# Locating a given density among crystals of space group P6_3mc

A search was made among 10 crystals of space group P6_3mc for a density of 3.30 g/cm³, within 0.30 g/cm³, with each candidate calculated in turn using PW91 in SIESTA 5.4.2.

Values of the mean atomic mass, already known for every candidate, are given in the table below.

```
candidate,mean atomic mass (u)
MgZn2O3,33.8
MgS,28.2
SiC,20.0
LuAuGe,148.2
LuCdGe,120.0
TiAlWC,67.7
Al2GaN3,27.6
CdS,72.2
TiRuWC,86.2
LuPdGe,118.0
```

For crystals of space group P6_3mc, previous results indicated that the mean atomic mass and the density mostly rose together, those with a higher mean atomic mass having a higher density. This informed the selection.

For Al2GaN3, the first candidate, the calculated density was 4.14 g/cm³. As the value exceeded the target, the next candidate was SiC, whose mean atomic mass was lower at 20.0 u. The result was 3.13 g/cm³. With this result the search was complete, as the crystal met the target.